Aim: find which of 11 crystals of space group C2/m has an effective electron mass of 0.46 mₑ, within 0.01 mₑ. The effective electron mass is calculated with HSE06 in the unnamed code, one candidate at a time.

The candidates and their minimum direct gap, as known from earlier calculations, are as follows.

| candidate | minimum direct gap (eV) |
|---|---|
| AlGa2Au3O6 | 1.70 |
| MgAs2O6 | 4.85 |
| MgP2O6 | 7.36 |
| MgBi2O6 | 1.58 |
| MgSb2O6 | 3.31 |
| AlGa2Cu3O6 | 2.81 |
| Ba2Na4SrCaBi4 | 0.51 |
| Sc2Al2InN5 | 3.24 |
| Y2Sc2InN5 | 2.17 |
| LaGa2Ag3O6 | 2.25 |
| Sc2Ga2InN5 | 3.31 |

Earlier data on crystals of space group C2/m: minimum direct gap and effective electron mass mostly rise together. So a larger minimum direct gap points to a larger effective electron mass. This guides the selection.

1. First candidate: MgSb2O6. Its effective electron mass comes out at 0.33 mₑ.
2. Below the target. Next candidate: MgAs2O6, with a larger minimum direct gap of 4.85 eV. Result: 0.44 mₑ.
3. The result is too low. Next is a crystal with a larger minimum direct gap: MgP2O6, with 7.36 eV. It gives 0.46 mₑ.

This crystal is the one sought. The search ends.